My goal was to find, among 14 crystals of space group Imm2 that contain arsenic, one whose Debye temperature comes to 236.7 K within 9.0 K. I ran PBE calculations in VASP 6.6.1 for one candidate at a time. For each candidate, the volume per atom is known from calculations done before:

| candidate | volume per atom (Å³) |
|---|---|
| Al3Ga2Sb4As | 28.8 |
| In3SbAsP | 30.7 |
| Al2In3Sb3As2 | 31.1 |
| Ta2AsP | 16.8 |
| Ga2InAsP2 | 23.6 |
| Al2GaAsP2 | 21.7 |
| AlGa2Sb2As | 27.8 |
| AlGa2As2P | 22.7 |
| Al2Ga3AsP4 | 21.4 |
| B3SbAs2 | 15.4 |
| Al5As4P | 23.0 |
| Al2GaSb2As | 27.9 |
| Cs3Rb2Ca2As3 | 39.4 |
| Al4GaAs2P3 | 21.9 |

For crystals of space group Imm2 that contain arsenic, previous results suggest that a larger volume per atom tends to mean a lower Debye temperature, and I picked candidates accordingly.

1. I started with Al3Ga2Sb4As, whose Debye temperature came out at 280.1 K.
2. Too high. Next I took Al2In3Sb3As2, whose volume per atom is larger (31.1 Å³), and got 237.5 K.

That makes this the crystal I was after, matching 236.7 K closely enough.